Protocol: the thickness of a film with (10-10) faces needed for a target band gap of CdSe (wurtzite)

Using GPAW with HSE06@PBE, I determine at which thickness of a film with (10-10) faces the band gap of CdSe (wurtzite) is 1.90 eV, to within 0.04 eV. I took the crystal structures from a previous relaxation with PBEsol. The protocol allows runs at 3.7, 7.4, 11.2 and 14.9 Å and at no other settings.

The first run, at 3.7 Å, gives 2.54 eV.

I began at the extreme setting of the range. That result was above the target, which leaves only the settings on one side. With 11.2 Å I get 1.93 eV.

That meets the target of 1.90 eV within the tolerance, and the search ends after two runs.